The question addressed is at which biaxial strain in the (001) plane the minimum direct gap of Ta3NbO10 (Pm) comes to 2.62 eV, within 0.02 eV. It is answered with LDA calculations in VASP. The available settings are limited to -1.6, -0.8, 0, +0.8 and +1.6 %.

The initial calculation is performed at 0 % and yields 2.53 eV.

The value lies below the target. To establish the direction, a further run is made at +1.6 %, which gives 2.70 eV.

By linear estimate, the target should be reached at about +0.85 %. The next run is therefore made at +0.8 %, which gives 2.63 eV.

This lies within the tolerance of the target, and the search is stopped here.